### Searching among crystals of space group Cmmm for a crystal with a chosen density

Which of 13 crystals of space group Cmmm has a density of 6.9 g/cm³, to within 0.2 g/cm³? The density is calculated for one candidate after another with PBE in VASP.

The mean atomic mass is already known for each candidate and is listed below.

```
candidate     mean atomic mass (u)
Ba3HfTi2O9                   55.35
Sc3InN4                      38.21
TaCrO4                       49.49
MoPbO4                       61.19
TiVGe2                       61.02
NbMo                         94.43
HfNbO4                       55.90
TaMn                        117.94
MgIn2Sn                      93.16
Al8CoCuPtRh                  53.03
GeSnO4                       42.56
TaW2O8                       61.51
ZrHfTi4V2Si8                 49.23
```

Among crystals of space group Cmmm, a higher mean atomic mass has mostly gone with a higher density in earlier results, and the choice here follows this. The first candidate is NbMo, with a density of 9.3 g/cm³. Since the result is too high, TaW2O8 is chosen next for its lower mean atomic mass of 61.51 u, and it gives 8.6 g/cm³. Since the result is above the target, GeSnO4 is chosen next for its lower mean atomic mass of 42.56 u. Its result is 6.3 g/cm³. From the last two results, a straight line points to a mean atomic mass of about 47.50 u. Closest to that is ZrHfTi4V2Si8, with 49.23 u, which gives 5.4 g/cm³. That is further from the target than before, so the mean atomic mass of ZrHfTi4V2Si8 did not predict it well. The search continues. Since the result is too low, MoPbO4 is chosen next for its higher mean atomic mass of 61.19 u, and it gives 6.8 g/cm³. Here the result is within the tolerance around the target 6.9 g/cm³, so this is the crystal sought.